The aim is to find the pressure that brings the mean nearest-neighbour distance of Al2GaInN4 (I-4) to 1.9145 Å within 0.0020 Å, using PBE+D3 calculations performed in CP2K. The available runs are restricted to the settings 0, 2.5, 5, 7.5 and 10 GPa.

A first calculation at 10 GPa gives 1.9066 Å.

As the current value is too low and pressure usually brings the atoms closer together, the search moves to 7.5 GPa. The result there is 1.9143 Å. The value is within the tolerance of the target, so the search stops here, after two runs in total.